At which share of Se replaced by S does the lattice parameter a of GeSnTeSe (R3m) come to 7.2316 Å, within 0.0060 Å? We answer this with PBEsol calculations in GPAW. Calculations are available only at 0, 33.3, 66.7 and 100 %.

A first run at 66.7 % returns 7.1479 Å.

Since the result falls short of the target and the direction of change is not yet known, a second run follows at 0 %, yielding 7.2289 Å.

The target of 7.2316 Å is thus met within the tolerance, and the search stops here.